Search over strain along [100] under uniaxial stress for a chosen density in Nb2AsP (Cm)

The aim is to find the strain along [100] under uniaxial stress at which the density of Nb2AsP (Cm) reaches 7.51 g/cm³, to within 0.01 g/cm³. The density is calculated with PBEsol in Quantum ESPRESSO 7.5. Calculations are available only at the following settings: -4.5, -3, -1.5 and 0 %.

At -4.5 %, the first run yields 7.57 g/cm³.

It is known that stretching a crystal usually lowers its density. With the current value too high, the next run therefore uses -1.5 % and returns 7.46 g/cm³.

A linear estimate based on the last two runs gives about -2.9 %. Taking the nearest available setting, -3 %, the result is 7.51 g/cm³.

As this falls within the tolerance, the search is complete.